This section determines the biaxial strain in the (0001) plane for which Hf4Se7S (P3m1) attains a volume per atom of 24.39 Å³, to within 0.06 Å³, using rev-vdW-DF2 calculations in Quantum ESPRESSO 7.5. The calculations are possible at the settings -1, 0, +1 and +2 % and at no others.

As a starting point, a run at +1 % yields 25.17 Å³. Stretching a crystal usually gives it more volume, as is known from physics. With the current value too high, this fixes the side on which the next setting lies, and 0 % was therefore run. Its result was 24.77 Å³. A straight line through the last two results reaches the target at about −0.9 %. The nearest available setting is −1 %, which gives 24.38 Å³. The value now agrees with the target of 24.39 Å³ within the tolerance, and the search is complete after three runs.